A search over biaxial strain in the (110) plane for a chosen density of Mg2ZnCdO4 (P4/mmm)

For Mg2ZnCdO4 (P4/mmm), the question was at which biaxial strain in the (110) plane its density would equal 5.59 g/cm³, to within 0.01 g/cm³. Runs with MACE-MPA-0 in MACE were made to answer it. Runs could be performed only at -2, -1, 0, +1 and +2 %.

The first run, at 0 %, gave 5.46 g/cm³. The value so far was too low. Since stretching a crystal usually lowers its density, the next run used -1 %, which gave 5.53 g/cm³. A straight line through the last two runs reached the target at about -1.9 %. The nearest available setting was -2 %, which gave 5.59 g/cm³. That value was close enough to 5.59 g/cm³, and no further runs were made. In total the search took three runs.